The question is at which share of Si replaced by Ge the lattice parameter c of CoNi2Si6 (Immm) reaches 11.6856 Å, within 0.0300 Å. Calculations with MACE-MPA-0 in MACE answer it. Only the settings 0, 33.3, 50, 83.3 and 100 % are available for runs.

A first calculation at 0 % yields 11.4877 Å. The opening run used the extreme setting at one end. Its value lay below the target. The remaining candidates all lie on one side of it. Of these, 33.3 % comes next. It yields 11.6942 Å. This value counts as a match for the target of 11.6856 Å. The search ends here.